## A target gap between filled and empty levels among nickel-doped crystals that contain oxygen

Which of 11 nickel-doped crystals that contain oxygen reaches a gap between filled and empty levels of 0.313 eV, within 0.030 eV? PBEsol calculations in VASP test one candidate at a time.

Earlier calculations give the change in volume per atom of each candidate:

| candidate | crystal structure | defect | change in volume (%) |
|---|---|---|---|
| Ba2ZrTiO6 | Fm-3m | Ni-doped, cell of 40 atoms | -1.335 |
| NaLiTaNbO6 | R3 | Ni-doped, cell of 40 atoms | -1.074 |
| Li2TaNbO6 | R3 | Ni-doped, cell of 40 atoms | 0.096 |
| NaCuO | I4/mmm | Ni-doped, cell of 36 atoms | -0.199 |
| NaFeO2 | P4_12_12 | Ni-doped, cell of 32 atoms | -0.514 |
| MgZn2O3 | P6_3mc | Ni-doped, cell of 36 atoms | -0.212 |
| LaCuO2 | R-3m | Ni-doped, cell of 32 atoms | -0.102 |
| Ba2TiPbO6 | Fm-3m | Ni-doped, cell of 40 atoms | -1.951 |
| MgZnCdO3 | Cm | Ni-doped, cell of 36 atoms | -0.261 |
| BaSrTi2O6 | Amm2 | Ni-doped, cell of 40 atoms | -1.675 |
| Li3MnO2F2 | Cmmm | Ni-doped, cell of 32 atoms | -1.268 |

Among nickel-doped crystals that contain oxygen, those whose change in volume per atom is larger have mostly shown a smaller gap between filled and empty levels in earlier results. The search uses this as a guide. The first candidate, Ni-doped MgZn2O3, gives 0.000 eV. Since the result falls short of the target, the next candidate is chosen with a smaller change in volume per atom. This is Ni-doped NaLiTaNbO6, with a change in volume per atom of -1.074 %, and its calculation yields 0.000 eV. The result is too low. Next comes Ni-doped BaSrTi2O6, whose change in volume per atom is smaller (-1.675 %). It gives 0.294 eV. That matches the target of 0.313 eV, so this is the crystal sought, found after three runs.